### Identifying, among crystals of four elements, a crystal with a specified band gap

The search covers 11 crystals of four elements, of which one with a band gap of 5.57 eV, to within 0.20 eV, is required. Each candidate is calculated individually with HSE06 in the unnamed code.

The candidates, together with their mean nearest-neighbour distances from earlier calculations, are listed below.

\begin{tabular}{lrr}
\hline
candidate & structure & mean nearest-neighbour distance (Å) \\
\hline
Sr2NiCuAs2 & P-6m2 & 2.674 \\
In2Cu2Te3S & C2 & 2.489 \\
AlCd2AgSe4 & I-42m & 2.500 \\
Ba2TaAsO6 & Fm-3m & 2.192 \\
Nb3VCN3 & P3m1 & 2.167 \\
InCu2BS4 & I-4 & 2.108 \\
LuAl2BiO6 & P4/mmm & 2.001 \\
Cu2B2Te3S & C2 & 2.164 \\
Mg2SiGeAs4 & I-4 & 2.433 \\
La2CdSiO6 & R-3 & 1.964 \\
HfTiCN & R3m & 2.193 \\
\hline
\end{tabular}

Previous results for crystals of four elements indicate that the band gap is mostly smaller where the mean nearest-neighbour distance is larger. This relation informs the selection.

The search begins with AlCd2AgSe4, whose band gap is calculated to be 1.81 eV. To raise the result, the search moves to a smaller mean nearest-neighbour distance, selecting LuAl2BiO6 (2.001 Å). The value obtained is 4.27 eV. Being too low, this value points to a crystal with a smaller mean nearest-neighbour distance. La2CdSiO6, with 1.964 Å, is calculated next and gives 5.51 eV. The result matches the target of 5.57 eV, so this crystal is the one sought.